Aim of these runs: find the biaxial strain in the (100) plane at which the density of Si3GeSnC3 (Cm) comes to 4.553 g/cm³ within 0.006 g/cm³. Method: PBE, program: GPAW. The settings available to me are -0.5, 0, +0.5 and +1 %, and no others.

The first setting I try is 0 %. Result: 4.592 g/cm³.

The value so far is too high. Since stretching a crystal usually lowers its density, I moved to +0.5 %, which gives 4.554 g/cm³. That is inside the tolerance, and I need no further runs.